Which of 13 crystals of space group R3 has a band gap of 4.27 eV, within 0.20 eV? Candidates are calculated one after another with LAK in VASP 6.6.1. The crystal structures had been relaxed with PBE before these calculations.

Below, the candidates appear with their mean atomic mass, which is known in advance.

| candidate | mean atomic mass (u) |
|---|---|
| Ti2RuBiO6 | 50.2 |
| Ru4SiGe3 | 81.3 |
| Na2TaNbO6 | 41.6 |
| LaTaPb2O6 | 83.0 |
| Mg2HfGeO6 | 39.6 |
| MgCdSn2O6 | 47.0 |
| AlFeBiAsO6 | 46.3 |
| NaLiNb2O6 | 31.2 |
| Li2TaNbS6 | 48.0 |
| ScTiBi2O6 | 60.7 |
| Cd2WGeO6 | 57.7 |
| Sc2AlBiO6 | 42.2 |
| AlFeBi2O6 | 59.7 |

In earlier results for crystals of space group R3, crystals whose mean atomic mass is higher mostly had a smaller band gap. The search follows this rule within the family.

1. Starting with Mg2HfGeO6 gives 4.65 eV.
2. Too high a value calls for a higher mean atomic mass. The candidate Sc2AlBiO6, with 42.2 u, is calculated next and gives 3.11 eV.
3. Since the result falls short of the target, Na2TaNbO6 follows, its mean atomic mass being lower at 41.6 u. The result is 3.29 eV.

After three runs, the search ends without a match. The guiding rule and the values obtained place the mean atomic mass of the wanted crystal between 39.6 u and 41.6 u, yet no candidate left untried has a value in this interval. Closest was Mg2HfGeO6, with 4.65 eV.